Among 12 crystals of space group P-1, I searched for one whose band gap is 4.9 eV to within 0.2 eV. Each candidate was calculated separately with mBJ in VASP. Structural relaxation was done separately, with r2SCAN, before these runs. Known mean atomic mass of the candidates:

```
candidate  mean atomic mass (u)
Pb8Te6SeS                 158.4
ZrSi2GeO8                  29.0
CaGe2O5                    33.2
MgGe2O5                    31.2
MnCuO2                     37.6
Zn2PHO5                    27.0
Al2SiO5                    20.3
Zn2PHSe5                   62.0
Zn2PHS5                    35.9
Zr7P4O8                    46.9
Zr7N4O8                    43.3
ZnH2SO5                    19.9
```

Earlier results for crystals of space group P-1 link the two properties: a higher mean atomic mass mostly means a smaller band gap. I pick the candidate accordingly.

My first calculation was for Al2SiO5. It gave 7.6 eV. To bring the value down, I picked Zr7P4O8, with a higher mean atomic mass (46.9 u), and got 1.1 eV. The two latest results, joined by a straight line, point to a mean atomic mass of roughly 31.3 u. I chose MgGe2O5, whose mean atomic mass of 31.2 u is closest, and got 4.8 eV. This crystal is the one I was looking for.